At which biaxial strain in the (001) plane does the volume per atom of W2Mo (Cmme) come to 16.24 Å³, within a tolerance of 0.03 Å³? This is established through calculations with EAM using LAMMPS 22 Jul 2025. For this purpose, computations are limited to the values 0, +1.2, +2.4 and +3.6 %.

The first run, at 0 %, gives 15.80 Å³. The result so far is too low. The relation that stretching a crystal usually gives it more volume determines the side on which the search continues, and the calculation at +2.4 % yields 16.25 Å³. The result is therefore close enough to the target of 16.24 Å³, and the search ends after two runs. Interpolation between the runs places the exact value of 16.24 Å³ at about +2.35 %.